The band gap of 11 crystals that contain germanium is calculated one by one with HSEsol in the unnamed plane-wave code until one comes to 1.5 eV within 0.2 eV. Before these calculations, all structures had been relaxed with PBE. Known values of mean atomic mass for all candidates:

```json
[
  {"candidate": "Ga4GeS8", "structure": "C2/m", "mean atomic mass (u)": 46.77},
  {"candidate": "Si3Ge3N8", "structure": "P-6", "mean atomic mass (u)": 29.59},
  {"candidate": "Ru2SiGe", "structure": "P2_1", "mean atomic mass (u)": 75.71},
  {"candidate": "GeSn5N8", "structure": "Pm", "mean atomic mass (u)": 55.59},
  {"candidate": "MgZnGe2O6", "structure": "R3", "mean atomic mass (u)": 33.09},
  {"candidate": "Co2SiGe", "structure": "P2_1", "mean atomic mass (u)": 54.65},
  {"candidate": "ZnGeP2", "structure": "I-42d", "mean atomic mass (u)": 49.99},
  {"candidate": "SiGe5N8", "structure": "Pm", "mean atomic mass (u)": 35.95},
  {"candidate": "Mg2GeSnO6", "structure": "R3", "mean atomic mass (u)": 33.59},
  {"candidate": "MgGeO3", "structure": "R-3", "mean atomic mass (u)": 28.99},
  {"candidate": "TiGe", "structure": "zinc blende", "mean atomic mass (u)": 60.25}
]
```

Among crystals that contain germanium, a higher mean atomic mass has mostly gone with a smaller band gap in earlier results. The choice of the next candidate relies on this, within crystals that contain germanium only.

The search begins with Ru2SiGe, whose band gap comes out at 0.7 eV. Below target, so a lower mean atomic mass is needed. TiGe, at 60.25 u, gives 0.7 eV. The result falls short of the target. Next is Co2SiGe, whose mean atomic mass is lower at 54.65 u, and it gives 0.0 eV. Contrary to the rule of thumb, Co2SiGe moves the result away from the target, which shows that the mean atomic mass is not the only factor. The search continues. The next candidate, Ga4GeS8, has a lower mean atomic mass of 46.77 u and gives 1.4 eV. The search stops here, since this crystal meets the target. Total: four runs.